**Finding the strain along [001] under uniaxial stress that gives MgGeO3 (Pnma) the wanted volume per atom**

At which strain along [001] under uniaxial stress does the volume per atom of MgGeO3 (Pnma) reach 9.681 Å³, within 0.020 Å³? To answer this, we ran MACE-MPA-0 calculations in MACE 0.3.16. Runs exist for -3, -1.5, 0, +1.5 and +3 % and for no other settings.

The first run, at −1.5 %, gives 9.448 Å³.

The value so far is too low. Since stretching a crystal usually gives it more volume, the next setting to try is +1.5 %, which gives 9.598 Å³.

Drawing a straight line through the last two results puts the target near +3.2 %. The nearest setting we can use is +3 %, with a result of 9.678 Å³.

It is within the tolerance, so the search is done after three runs.